Which of the crystals that contain tantalum has the wanted bulk modulus

The task is to find, among 12 crystals that contain tantalum, a crystal whose bulk modulus is 128.4 GPa within 8.0 GPa. Calculations with SevenNet-0 in SevenNet treat one candidate after another.

For each candidate, the volume per atom is already known from previous calculations:

| candidate | volume per atom (Å³) |
|---|---|
| Ta2NbC3 (I4/mmm) | 11.316 |
| Hf2Ti2TaN5 (R3m) | 10.683 |
| Ta3V2N5 (P-6m2) | 10.200 |
| Hf3Ta2WN6 (P-6) | 11.936 |
| Ta8C5 (R-3m) | 13.185 |
| TaNbAl6 (C2/m) | 16.035 |
| Hf4Ta2In5 (C2/c) | 21.961 |
| TaFe8W3 (P3m1) | 12.355 |
| TaNbC2 (Imm2) | 11.745 |
| Hf2Ta5C7 (I4/mmm) | 11.569 |
| Ba3TaSn2O9 (P4/mmm) | 14.823 |
| Ba2ZrTaO6 (P4/mmm) | 14.798 |

The choice of candidate follows a pattern seen earlier for crystals that contain tantalum. Where the volume per atom is larger, the bulk modulus is mostly lower.

1. First comes Ta8C5, whose bulk modulus is 277.0 GPa.
2. The last value is too high. A larger volume per atom points to TaNbAl6, at 16.035 Å³, which gives 127.8 GPa.

That settles the search: this crystal is the one wanted.